### A target density among crystals that contain cobalt

The question was which of 14 crystals that contain cobalt reaches a density of 10.1 g/cm³ within 0.4 g/cm³, and we answered it by calculating one candidate at a time with PBEsol in GPAW.

For each candidate the mean atomic mass was known beforehand, as the table shows.

```
candidate   structure  mean atomic mass (u)
CdCoO2          P-4m2                    51
Zr2InCoAu        Cmmm                   111
CoNi2Si6         Immm                    38
Co2CuS4        spinel                    44
LaCo3Si2       P6/mmm                    62
AlCoO3            R-3                    27
CoAu2Sn         P-6m2                   143
FeCoSi4          R-3m                    38
CoRu2W         P4/mmm                   111
CoNiW2Si2        R-3m                    90
Co4GeSn         P-6m2                    71
CoPtSi2Ge2       R-3m                    76
TiAl4CoNi2         Pm                    42
CoCuW2         P4/mmm                   123
```

For crystals that contain cobalt, earlier results show a higher density mostly where the mean atomic mass is higher, so this trend guides the search. The search began with CoRu2W, with a result of 14.1 g/cm³. The result exceeds the target, so the next choice was Co4GeSn, with its lower mean atomic mass of 71 u. It gives 9.6 g/cm³. Joining the last two results by a straight line suggests a mean atomic mass of roughly 75 u. The closest remaining candidate is CoPtSi2Ge2, at 76 u, which yields 8.3 g/cm³. The outcome for CoPtSi2Ge2 runs against the rule of thumb, showing that the mean atomic mass does not account for everything. The search continued. Since the result is too low, we chose CoNiW2Si2, whose mean atomic mass is higher at 90 u, and obtained 10.2 g/cm³. With this the target of 10.1 g/cm³ is met within the tolerance, and this crystal is the answer.